## Crystals of space group Pc with a desired formation energy

Which of 10 crystals of space group Pc has a formation energy of −1.116 eV/atom, within 0.100 eV/atom? We calculate the formation energy one candidate at a time with SevenNet-0+D3(BJ) in SevenNet.

The table gives the known mean atomic mass of every candidate.

```
candidate,mean atomic mass (u)
MgCdHg2Te4,131.0
Al3InO6,29.2
HfTiO4,48.4
TaNbSb2,129.3
TaNbN2,75.5
Ga3InO6,42.0
Sc3InO6,34.6
HfGeO4,52.5
ZrHfO4,55.6
Ru2SnSeS2,77.3
```

Guided by earlier results, in which crystals of space group Pc with a higher mean atomic mass mostly show a higher formation energy, the search proceeds accordingly.

The first candidate, HfGeO4, gives −2.679 eV/atom. Too low. A higher mean atomic mass is needed, so Ru2SnSeS2 (mean atomic mass 77.3 u) is calculated, giving −0.551 eV/atom. From a straight line through the last two points, the target lies at a mean atomic mass near 70.7 u. We calculate TaNbN2 (75.5 u) and obtain −1.109 eV/atom. This is the crystal sought, found after three runs.